The aim is a crystal with a transverse speed of sound of 2.1 km/s, within 0.1 km/s, chosen from 9 crystals of space group P4/nmm. Candidates are calculated one by one with PET-OMat-S+D3(BJ) in UPET.

I start from the volume per atom of the candidates, which is known from earlier calculations:

| candidate | volume per atom (Å³) |
|---|---|
| RbCdP | 26.76 |
| RbMgSb | 32.86 |
| CaLiSb | 23.70 |
| TiBrCl | 21.74 |
| CsCdP | 28.96 |
| CsMgSb | 35.23 |
| SrCaH4 | 14.55 |
| KCdP | 24.94 |
| LaClO | 19.23 |

Within crystals of space group P4/nmm, earlier results point to a trend: the volume per atom and the transverse speed of sound mostly move in opposite directions. I choose the next candidate with this in mind. My first choice is SrCaH4, with a result of 3.5 km/s. Too high, then. I move to RbCdP, whose volume per atom is larger at 26.76 Å³, and get 1.9 km/s. A straight line through the last two results puts the target at a volume per atom of about 25.23 Å³. Of the crystals left, KCdP comes nearest, at 24.94 Å³, and it gives 2.1 km/s. This is near enough to 2.1 km/s, and I take this crystal as the one sought.